The strain along [010] under uniaxial stress at which the volume per atom of ZrWMo2N4 (P2/m) reaches 10.470 Å³, within 0.010 Å³, is sought here by calculations with PBEsol in Quantum ESPRESSO 7.5. The settings considered here are restricted to -1.5, 0, +1.5 and +3 %.

The first run, at +1.5 %, yields 10.399 Å³.

It is known that stretching a crystal usually gives it more volume. With the current value too low, the calculation was therefore repeated at +3 %, which yielded 10.468 Å³. With this value, the target of 10.470 Å³ is met within the tolerance, so the search was ended after two runs.